Finding the right biaxial strain in the (0001) plane for the density of Pt2SbAs (P-6m2)

For Pt2SbAs (P-6m2), we want a density of 12.41 g/cm³ (within 0.03 g/cm³) and ask which biaxial strain in the (0001) plane gives it. Calculations with PBEsol in VASP were used to find out. Our choice was restricted to the settings we could actually run, which were -2, -1, 0, +1 and +2 %.

The first run, at −1 %, gives 12.85 g/cm³. Our current value is too high. From physics we expect that stretching a crystal usually lowers its density. Following that, we chose +1 %, and it gave 12.56 g/cm³. A linear estimate based on the last two runs gives about +2.0 %. We ran +2 %, as close to that as possible, and obtained 12.40 g/cm³. We stopped here, since this result is within the tolerance. In total the search took three runs.

For reference, the following table collects every run described above in the order they were done.

\begin{tabular}{lr}
\hline
strain (\%) & density (g/cm³) \\
\hline
-1 & 12.85 \\
1 & 12.56 \\
2 & 12.40 \\
\hline
\end{tabular}